**Tuning the volume per atom of Ir2RuWO8 (Cmmm) through the biaxial strain in the (010) plane**

Using PBE in VASP, we determine the biaxial strain in the (010) plane at which Ir2RuWO8 (Cmmm) attains a volume per atom of 11.23 Å³, to within 0.02 Å³. We compute this quantity only at -1, -0.5, 0, +0.5 and +1 %.

Starting at 0 %, we obtain a value of 11.14 Å³. With the current value too low, we turn to +0.5 %, because stretching a crystal usually gives it more volume. This run yields 11.22 Å³. This result lies within the tolerance, and the search ends.